# Locating a target lattice parameter b for AlGa2P3 (Imm2) by scanning the share of Ga replaced by In

For AlGa2P3 (Imm2), the share of Ga replaced by In giving a lattice parameter b of 11.6714 Å within 0.0300 Å is sought through PBE calculations in the unnamed plane-wave code. The accessible settings are limited to 0, 25, 50, 75 and 100 %.

A first calculation at 75 % returns 12.1457 Å. The value exceeds the target. Since a single run gives no direction, we try 25 % next, obtaining 11.8395 Å. Further along, at 0 %, the result is 11.6836 Å. Agreement with the target of 11.6714 Å is within the tolerance, which concludes the search after three runs.